The aim here is to identify, among 9 crystals that contain nitrogen, a crystal whose band gap equals 3.3 eV within 0.1 eV. Candidates are calculated one after another with PBEsol0 in the unnamed code. The geometries were not optimised in this step, having previously been relaxed with r2SCAN.

The table below gives the mean atomic mass of every candidate, which is known in advance.

| candidate | structure | mean atomic mass (u) |
|---|---|---|
| ScAlGa4N6 | Cm | 36 |
| GaInBN3 | P3m1 | 40 |
| GaInN2 | Pmn2_1 | 53 |
| Sc2GaN3 | P-3m1 | 34 |
| AlGaBN3 | P3m1 | 25 |
| ScGaBN3 | P3m1 | 28 |
| TaN | I4_1md | 97 |
| YSc2In2N5 | Imm2 | 48 |
| YScIn2N4 | R-3m | 52 |

For crystals that contain nitrogen, earlier results suggest that a higher mean atomic mass usually accompanies a smaller band gap, and the candidates are chosen with this in mind.

1. The search begins with ScAlGa4N6, whose band gap is calculated to be 4.3 eV.
2. To lower the result, the search moves to a higher mean atomic mass, selecting GaInN2 (53 u). The value obtained is 2.0 eV.
3. On a linear estimate, the target should be met at a mean atomic mass near 43 u. GaInBN3, with a mean atomic mass of 40 u, is the nearest of the remaining crystals and gives 2.7 eV.

The search concluded without a result after three runs. Taken together with the guiding criterion, the computed values indicate a mean atomic mass between 36 u and 40 u for the sought crystal, but no untried candidate lies within that range. Of the crystals studied, GaInBN3 came nearest, with 2.7 eV.